For W3Si5Ge (Cm), the strain along [010] under uniaxial stress is sought at which the density equals 10.134 g/cm³ to within 0.020 g/cm³. The runs are done with PET-OMAD-S in UPET. Runs are available only at -1.5, 0, +1.5 and +3 %.

A first calculation at 0 % yields 10.349 g/cm³.

It is known that stretching a crystal usually lowers its density. The value so far being too high, +3 % was chosen next and gave 10.128 g/cm³. This is within the tolerance. The search ends after two runs.